We look for a crystal among 9 crystals that contain lead whose longitudinal speed of sound is 4.8 km/s, to within 0.2 km/s. Each candidate is calculated in turn with PBEsol, using VASP 6.6.1.

The table below gives the volume per atom of the candidates, as obtained in earlier calculations.

```
candidate  structure  volume per atom (Å³)
CaPbSe2       P4/mmm                  27.1
Pb5Se4S       I4/mmm                  27.9
PbSb2O6        P-31m                  14.7
Cd3PbTe4       P-43m                  37.2
Pb4TeSe2S       Pmmm                  29.0
SrPb            Cmcm                  35.4
MgAl4PbO8      F-43m                  10.7
SiPb6O8        F-43m                  19.7
Si7PbC8           Pm                  11.2
```

In earlier results for crystals that contain lead, crystals with a larger volume per atom were mostly found to have a lower longitudinal speed of sound. This is taken into account when selecting the next candidate. For Pb5Se4S, the first crystal calculated, the result is 3.4 km/s. Since the value is too low, the next candidate is CaPbSe2, with a smaller volume per atom of 27.1 Å³. Its result is 3.9 km/s. That is below the target, so we choose PbSb2O6, whose volume per atom of 14.7 Å³ is smaller. It gives 4.9 km/s. This crystal is the one sought, and the search ends with three runs in total.